# Search over strain along [111] under uniaxial stress for a wanted uniaxial stress of ZnTe (zinc blende)

This workflow looks for the strain along [111] under uniaxial stress that brings the uniaxial stress of ZnTe (zinc blende) to -1.22 GPa, allowing a deviation of 0.10 GPa, and answers the question with PET-MAD-S 1.6 calculations in UPET 0.3.1. The available settings are -1.6, -0.8, +0.8 and +1.6 %, and runs at any other setting are not possible.

Starting at -0.8 %, the workflow obtains -0.60 GPa. It is known that more stretching needs more tensile stress. With the value so far too high, the workflow continues on the side this indicates and calculates -1.6 %, which yields -1.24 GPa.

Since the result falls inside the tolerance, the search is complete after two runs. Interpolation between the runs gives about -1.575 % as the setting for exactly -1.22 GPa.